**The strain along [0001] under uniaxial stress that gives GaInBi2S6 (P-6m2) a chosen volume per atom**

At what strain along [0001] under uniaxial stress does GaInBi2S6 (P-6m2) have a volume per atom of 25.334 Å³, within 0.030 Å³? SevenNet-0 runs in SevenNet are used to find out. The available settings are -3, -1.5, 0, +1.5 and +3 %, and nothing in between can be run.

Run one: −3 %, giving 24.947 Å³.
The value so far is too low. Since stretching a crystal usually gives it more volume, the next setting is −1.5 %. It gives 25.060 Å³.
From the last two runs, a linear estimate gives roughly +2.1 %. +1.5 % is the nearest setting on offer, and it yields 25.341 Å³.
Close enough to 25.334 Å³. The search stops after three runs.